We want the biaxial strain in the (001) plane that brings the mean nearest-neighbour distance of TiSiO4 (F-43m) to 1.645 Å, to within 0.001 Å. Calculations with r2SCAN in VASP are used to find it. Runs are limited to -1.5, 0, +1.5 and +3 %, and no other setting can be chosen.

We start at 0 % and obtain 1.649 Å.

The next run uses -1.5 %. It was chosen because the value so far is too high and because stretching a crystal usually moves its atoms apart. The result is 1.645 Å. That is close enough to 1.645 Å to fall within the tolerance, and the search stops after two runs.